Among 16 crystals of space group Cm, we want one whose band gap is 2.5 eV, within 0.1 eV. The band gap is calculated for each candidate in turn, with LDA in SIESTA 5.4.2. Before these calculations, the structures were relaxed with a different method, PBEsol. The mean atomic mass of each candidate is already known and is listed below.

| candidate | mean atomic mass (u) |
|---|---|
| Ge2SeS | 64 |
| Ga3AlN4 | 37 |
| Y3ScSi6N8O6 | 29 |
| Ga2In3N5 | 55 |
| AlIn2BP4 | 49 |
| ScAl2InO6 | 31 |
| Sc2GaInS6 | 47 |
| ZnCd3Se2S2 | 78 |
| AlGaIn2N4 | 48 |
| Fe3CoPd3 | 78 |
| AlGa4InAs6 | 73 |
| YSc3InN5 | 41 |
| Zr2NbCN2 | 53 |
| Mg2Al3GaO8 | 23 |
| GaIn3Sb3As | 107 |
| Al2GaBP4 | 32 |

Earlier results for crystals of space group Cm show that a higher mean atomic mass mostly goes with a smaller band gap. We use that to guide the choice.

1. Starting with Ge2SeS, we get a band gap of 0.3 eV.
2. We fell short, so the next pick has a lower mean atomic mass. That is Y3ScSi6N8O6, with 29 u, giving 2.5 eV.

That matches the target of 2.5 eV, and the search ends with this crystal.